Search over pressure for a wanted lattice parameter b in AlB3As4 (Imm2)

At which pressure does the lattice parameter b of AlB3As4 (Imm2) reach 24.6639 Å, within 0.0300 Å? Answered by rev-vdW-DF2 calculations in VASP. Choice of setting is restricted to 0, 1.5, 3 and 4.5 GPa.

Start at 0 GPa, giving 24.8513 Å. The result so far is too high, and pressure usually shortens the lattice parameters. 3 GPa is therefore next and gives 24.4769 Å.

The last two points, joined by a straight line, give about 1.5 GPa. Closest available is 1.5 GPa, giving 24.6484 Å. This is within tolerance, and the search ends after three runs.